**Band gap of ZnCd3S4 (P-43m) as a function of pressure**

This section determines, by PBEsol0 calculations in PySCF, the pressure that brings the band gap of ZnCd3S4 (P-43m) to 2.926 eV within 0.009 eV. Crystal structures were relaxed beforehand with LDA. Calculations are available only at the following settings: 0, 1.5, 3, 4.5 and 6 GPa.

The first run, at 0 GPa, gives 2.868 eV.
With 3 GPa, the next run gives 2.980 eV. This setting was chosen because the first run, made at the outermost available setting, gave a value below the target, which leaves settings on one side only.
Assuming a straight line through the last two results, the target lies near 1.6 GPa. The run is made at the closest available setting, 1.5 GPa, and gives 2.926 eV.
The deviation from 2.926 eV is within the tolerance. The search is complete after three runs.